Finding the biaxial strain in the (001) plane at which Hf2Nb2Mo2C5 (Cm) reaches a set mean nearest-neighbour distance

At which biaxial strain in the (001) plane does the mean nearest-neighbour distance of Hf2Nb2Mo2C5 (Cm) come to 2.128 Å? The tolerance is 0.001 Å. Runs are done with PET-MAD-S 1.6 in UPET. Calculations can be done for -1.6, -0.8, 0, +0.8 and +1.6 % and for no other settings.

Run 1, at 0 %: 2.134 Å. Current value: too high. Since stretching a crystal usually moves its atoms apart, the search moves toward -0.8 %. The run at -0.8 % gives 2.131 Å.

A straight line through the last two runs reaches the target at about -1.60 %. The nearest available setting is -1.6 %. It gives 2.128 Å. The value is within the tolerance. The target was 2.128 Å. Runs made: three runs.